Which of 13 films that contain oxygen has an electron affinity of 3.967 eV, within 0.100 eV? We calculate the electron affinity for one candidate at a time. Each run uses r2SCAN in the unnamed plane-wave code. Before these calculations, all structures were relaxed with PBE.

The band gap of each candidate was calculated earlier. The next table gives these values.

```
candidate	crystal structure	film	band gap (eV)
Ni2O3(0001)	R-3c	4.4 Å	0.9
MgZnCdO3(11-20)	P3m1	6.3 Å	1.3
Mg2ZnO3(001)	Immm	13.6 Å	2.0
SrTiO3(100)	I4/mcm	5.6 Å	3.5
Ga2CO(11-20)	P3m1	6.7 Å	0.2
ZrO2(010)	P2_1/c	5.2 Å	2.7
HgSnCO(11-20)	R3m	10.9 Å	0.5
Zn4CdO5(10-10)	–	14 Å, Cd at the surface	0.8
Ba2ZnMoO6(110)	Fm-3m	5.8 Å	2.4
ZnSnO3(001)	C2/m	7.6 Å	2.1
Al2O3(100)	Pbcn	10.6 Å	4.7
YTaPb2O6(010)	Amm2	6.2 Å	3.8
Zn3GeO4(11-20)	R3m	8.5 Å	1.3
```

Earlier data on films that contain oxygen help here. In these, the electron affinity is mostly smaller where the band gap is larger. This tells us which candidate to try.

1. The first calculation is for Ba2ZnMoO6(110). It gives 3.101 eV.
2. The result is below the target. The next candidate should have a smaller band gap. We take MgZnCdO3(11-20), whose band gap is 1.3 eV. It gives 3.981 eV.

The value agrees with 3.967 eV within the tolerance. So this crystal is the one we wanted.